We ask at which strain along [010] under uniaxial stress the volume per atom of W4Te5S3 (Pm) reaches 23.853 Å³, within 0.010 Å³, and answer with rev-vdW-DF2 calculations in VASP 6.6.1. The answer has to come from a fixed set of settings, because runs are possible only at -1, 0, +1 and +2 %.

A first calculation at 0 % gives 23.941 Å³. The value so far is too high. Since stretching a crystal usually gives it more volume, we move to -1 %, which gives 23.855 Å³. With this value inside the tolerance, the search is complete after two runs.